The question is which of 12 crystals of space group Pmc2_1 has a density of 8.14 g/cm³, to within 0.20 g/cm³. The density is calculated for one candidate at a time with PET-MAD-S 1.6 in UPET. Each candidate's mean atomic mass is already on hand and is given in the table below.

```
candidate  mean atomic mass (u)
Mg2SeS                     39.9
MgZnTe2                    86.2
WMoN2                      77.0
NiPdSi2                    55.3
GaAlN2                     31.2
Hg2SeS                    128.1
Al4RuOs                    66.5
MgZn3O4                    35.6
Si2GeC                     35.2
ZrVSi2                     49.6
Mo2AsP                     74.4
MgZnS2                     38.5
```

For crystals of space group Pmc2_1, earlier data show a higher density mostly accompanying a higher mean atomic mass. That trend informs which candidate comes next.

The calculation for ZrVSi2, the first candidate, gives 5.35 g/cm³. The value falls short, so we pick Mo2AsP, with a higher mean atomic mass of 74.4 u. Result: 8.00 g/cm³. That matches the target of 8.14 g/cm³. Search closed after two runs.